The aim was to find which of 9 crystals that contain oxygen had an elastic constant C44 of 70.57 GPa, within 2.00 GPa. The elastic constant C44 was calculated for one candidate at a time with PBE in VASP 6.6.1. Earlier calculations had already given the volume per atom for every candidate, as shown in the following table.

```json
[
  {"candidate": "Sr4Sb2O", "structure": "I4/mmm", "volume per atom (Å³)": 31.147},
  {"candidate": "In2O3", "structure": "P-3m1", "volume per atom (Å³)": 12.996},
  {"candidate": "Sc2SeO2", "structure": "I4/mmm", "volume per atom (Å³)": 15.074},
  {"candidate": "BaCeO2F2", "structure": "R3m", "volume per atom (Å³)": 16.929},
  {"candidate": "TiGeO4", "structure": "F-43m", "volume per atom (Å³)": 23.139},
  {"candidate": "BaNbAsO6", "structure": "P312", "volume per atom (Å³)": 15.096},
  {"candidate": "LaGaO3", "structure": "R-3c", "volume per atom (Å³)": 12.189},
  {"candidate": "Al2CuO4", "structure": "spinel", "volume per atom (Å³)": 9.730},
  {"candidate": "Sr2HfTiO6", "structure": "P4mm", "volume per atom (Å³)": 13.346}
]
```

The choice of the next candidate was guided by earlier results for crystals that contain oxygen: in these, a larger volume per atom was mostly found together with a lower elastic constant C44. The first candidate was Sc2SeO2, with an elastic constant C44 of 2.59 GPa. This was too low, so a crystal with a smaller volume per atom came next: LaGaO3, with a volume per atom of 12.189 Å³. It gave 64.86 GPa. Being too low, this pointed to a crystal with a smaller volume per atom. The choice was Al2CuO4, with 9.730 Å³, and it gave 69.22 GPa. The value was within the tolerance, so this crystal was taken as the result of the search.